Using revPBE in GPAW, we calculate the volume per atom of 13 crystals that contain arsenic one by one until a value of 27.5 Å³, within 0.4 Å³, is found.

The table below lists the known mean atomic mass of every candidate.

```
candidate      structure  mean atomic mass (u)
AlBiAsP             Pmm2                 85.46
GaBAs2               R3m                 57.59
Al3SbAsP            Imm2                 51.43
B2SbAs              P3m1                 54.58
Al4SbAs3            Pmm2                 56.81
Al3GaSb2As2         Cmm2                 68.00
Al2Ga6As7P            Cm                 64.23
Al3GaSb3As           R3m                 73.86
ZrAs         zinc blende                 83.07
Al2AsP              R-3m                 39.96
ScAlAsP             Pmm2                 44.46
InBAsP               R3m                 57.88
Al2AsP             P-4m2                 39.96
```

In crystals that contain arsenic, as earlier results show, those with a higher mean atomic mass mostly also have a larger volume per atom. The search is directed accordingly.

Starting with Al2AsP (P-4m2), we obtain a volume per atom of 22.5 Å³.

This is too low, so a crystal with a higher mean atomic mass comes next: InBAsP, whose mean atomic mass is 57.88 u. It gives 20.3 Å³.

Contrary to the rule of thumb, InBAsP takes the result further from the target. The mean atomic mass evidently does not decide alone, and we continue. With the result below the target, we continue with ZrAs, whose mean atomic mass is higher at 83.07 u. It gives 28.1 Å³.

The value exceeds the target, so we turn to a lower mean atomic mass and calculate Al3GaSb3As (73.86 u), which yields 28.9 Å³.

The result for Al3GaSb3As moved away from the target, against the rule of thumb, so the mean atomic mass is not all that counts. The search continues. With the result above the target, we continue with Al3GaSb2As2, whose mean atomic mass is lower at 68.00 u. It gives 27.3 Å³.

With this result, the crystal sought has been found, after five runs in total.